Transverse speed of sound among crystals of space group Imm2

Which of 13 crystals of space group Imm2 has a transverse speed of sound of 4.670 km/s, within 0.100 km/s? The transverse speed of sound is calculated for one candidate at a time, with PET-MAD-S 1.6 in UPET 0.3.1.

Each candidate has a known mean nearest-neighbour distance from earlier calculations. See the table.

```
candidate    mean nearest-neighbour distance (Å)
InAu2Sb3                                  2.7032
Cu2GeTe3                                  2.5674
Al3Sb2As                                  2.5437
HfTi4CN4                                  2.1321
Zr3Hf2SiCN3                               2.2998
Ga3Sb2As                                  2.5300
Sc8Te3Se5                                 2.7523
Au3Sn                                     2.8488
Be4CdSe4S                                 2.2526
Al3As2P                                   2.4051
AlGa2Sb2As                                2.5730
TiTaS2                                    2.4873
In3Sb2As                                  2.7102
```

Earlier results for crystals of space group Imm2 help here. In these, the transverse speed of sound is mostly lower when the mean nearest-neighbour distance is larger.

First candidate: Ga3Sb2As. Result: 2.477 km/s.

The result is below the target. We pick a crystal with a smaller mean nearest-neighbour distance. This is HfTi4CN4, at 2.1321 Å. It gives 4.680 km/s.

This crystal matches the target. The search ends.